Which of these 8 crystals of space group Cm has a band gap of 1.1 eV, within 0.1 eV? We calculate the band gap one candidate at a time with PBEsol+D3(BJ) in SIESTA.

We already have the mean nearest-neighbour distance for all candidates from earlier work, as follows.

```
candidate    mean nearest-neighbour distance (Å)
In5Sb2As3                                 2.6623
Cd4SeS3                                   2.5246
Mg2ZnCdS4                                 2.3865
Mg2ZnCdSe4                                2.5065
Cd2Hg6SeS7                                2.5255
Mg2ZnCdO4                                 1.9855
AlIn4SbAs5P                               2.5429
Al5Sb2As3                                 2.4926
```

For crystals of space group Cm, past results suggest that a smaller band gap usually comes with a larger mean nearest-neighbour distance. We pick candidates with that in mind.

The first candidate is Mg2ZnCdS4, and it gives 2.4 eV.

That is too high, so we moved to a crystal with a larger mean nearest-neighbour distance: AlIn4SbAs5P, at 2.5429 Å. It gives 0.2 eV.

The straight line through the last two results reaches the target at a mean nearest-neighbour distance of about 2.4789 Å, so Al5Sb2As3, with 2.4926 Å, is next. It comes out at 1.0 eV.

With that, we have found the crystal we wanted, and no further candidates need checking.